Among 9 films with (0001) faces that contain oxygen, I searched for one whose surface energy equals 1.2 J/m² to within 0.1 J/m², using rigid-ion Morse calculations in LAMMPS 22 Jul 2025, one candidate at a time. The mean nearest-neighbour distance of each candidate is known from earlier calculations and is listed below.

| candidate | crystal structure | film | mean nearest-neighbour distance (Å) |
|---|---|---|---|
| TiCoO3(0001) | R-3 | 9.3 Å | 1.932 |
| MgGeO3(0001) | R-3 | 13.9 Å | 1.881 |
| MgSnO3(0001) | R-3 | 9.4 Å | 2.004 |
| TiNiO3(0001) | R-3 | 4.6 Å | 1.779 |
| TiZnO3(0001) | R-3 | 9.2 Å | 1.925 |
| CaSnO3(0001) | R-3 | 15.2 Å | 2.084 |
| Li2MnO2(0001) | P-3m1 | 20.9 Å | 2.034 |
| Al2O3(0001) | R-3c | 10.9 Å | 1.762 |
| Sc2O3(0001) | R-3c | 4.7 Å | 1.988 |

Among films with (0001) faces that contain oxygen, a larger mean nearest-neighbour distance has mostly gone with a lower surface energy in earlier results, and I chose candidates accordingly. The surface energy of TiCoO3(0001), the first candidate, is 1.0 J/m². The value is below the target. Moving to a smaller mean nearest-neighbour distance, I calculated MgGeO3(0001), whose mean nearest-neighbour distance is 1.881 Å, and found 1.2 J/m². The search therefore ends here, with this crystal as the one sought.